This memo records a search for the share of Si replaced by In at which W3MoSi4Ge4 (I4mm) has a lattice parameter a of 4.646 Å, within 0.003 Å, using MACE-MPA-0 in MACE. Runs are available only at the following settings: 0, 5, 12.5 and 25 %.

At 0 %, the first result is 4.625 Å. The first run used an end setting of the range and the result was too low. Only settings on one side remain. The next run uses 5 %, which gives 4.636 Å. The last two runs, joined by a straight line, give an estimate of about 9.5 %. The next run is at 12.5 %, the nearest setting available, and gives 4.652 Å. The results for the adjacent settings 5 % and 12.5 % enclose 4.646 Å, yet each lies outside the tolerance. The closest result belongs to 12.5 % and amounts to 4.652 Å. Joining the two results by a straight line gives an estimate of about 9.7 % for the target.